### Screening of crystals of four elements for a target effective hole mass

The aim of this search is to identify, among 16 crystals of four elements, one whose effective hole mass equals 1.082 mₑ to within 0.060 mₑ. Each candidate was calculated individually with SIESTA at the revPBE level. The crystal structures had previously been relaxed with PBEsol.

The table below gives the minimum direct gap of each candidate, taken from earlier calculations.

\begin{tabular}{lr}
\hline
candidate & minimum direct gap (eV) \\
\hline
YSc2AlN4 (Cm) & 1.340 \\
LaYGa2O6 (P4/mmm) & 3.233 \\
Cs2Pb2I3Br3 (Pmm2) & 1.486 \\
MgSc4ZnO8 (F-43m) & 3.761 \\
Li2TaNbO6 (R-3) & 3.000 \\
Cs2Pb2Br3F3 (Pmm2) & 3.048 \\
BaZrAl2O6 (I-42m) & 3.055 \\
LuYAl2O6 (P4/mmm) & 3.713 \\
YSc4In3N8 (Pm) & 1.209 \\
Y2SiGeO7 (Cm) & 4.745 \\
LaYSc2O6 (P4/mmm) & 2.629 \\
Zn3AlInO6 (R3m) & 0.571 \\
AlGa4InN6 (Cm) & 1.734 \\
Sc2GaIn2N5 (R3m) & 1.530 \\
YSc2AlN4 (I-4m2) & 0.412 \\
Y2Sc2AlN5 (Cm) & 0.925 \\
\hline
\end{tabular}

Previous results for crystals of four elements show a general tendency for the effective hole mass to be larger when the minimum direct gap is larger, and candidates were chosen with this in mind. The first calculation, for Y2Sc2AlN5, yields an effective hole mass of 0.542 mₑ. As the result falls short of the target, we turned to AlGa4InN6, whose minimum direct gap is larger (1.734 eV). The calculated value is 0.510 mₑ. The calculation for AlGa4InN6 runs counter to the rule of thumb, indicating that factors other than the minimum direct gap also play a role. Being below the target, this result points to a larger minimum direct gap. LaYSc2O6, with 2.629 eV, was therefore calculated next and gives 0.721 mₑ. The last two results, connected by a straight line, point to a minimum direct gap of around 4.160 eV. Of those remaining, MgSc4ZnO8 lies nearest at 3.761 eV and yields 1.116 mₑ. The search thus ends with this crystal, whose value agrees with the target of 1.082 mₑ within the tolerance.